The task is to find a crystal with a band gap of 1.193 eV, within 0.070 eV. There are 11 films that contain aluminium to choose from. We calculate them one by one with PBEsol in VASP. Below is the mean nearest-neighbour distance of each candidate, as found in earlier calculations.

| candidate | crystal structure | film | mean nearest-neighbour distance (Å) |
|---|---|---|---|
| Al2Cd(100) | Immm | 4.3 Å | 2.9010 |
| Al3Ag(010) | R-3m | 4.3 Å | 2.7946 |
| AlGa2P3(100) | C2 | 11.6 Å | 2.3394 |
| Al2GaAs2P(11-20) | P3m1 | 4.0 Å | 2.3506 |
| HfAl3(111) | Cu3Au type | 16.4 Å | 2.8252 |
| Al2InAs3(100) | I-4m2 | 6.2 Å | 2.4934 |
| InAlN2(010) | Cm | 6.6 Å | 1.9048 |
| AlCu(11-20) | R-3m | 8.2 Å | 2.5370 |
| AlCuTe2(11-20) | P3m1 | 4.2 Å | 2.5219 |
| Al2Ga3Sb3As2(010) | Cm | 8.4 Å | 2.5057 |
| AlGaSbAs(11-20) | R3m | 12.6 Å | 2.5062 |

The mean nearest-neighbour distance helps us here. In earlier results for films that contain aluminium, crystals with a larger mean nearest-neighbour distance mostly had a smaller band gap.

The search begins with Al2Cd(100), which gives 0.000 eV. Too low. We need a smaller mean nearest-neighbour distance, so we take Al2InAs3(100) (2.4934 Å). It gives 0.166 eV. This lies below the target. So we move to a smaller mean nearest-neighbour distance. InAlN2(010) has 1.9048 Å and gives 1.181 eV. This is the crystal we want. It took three runs to find it.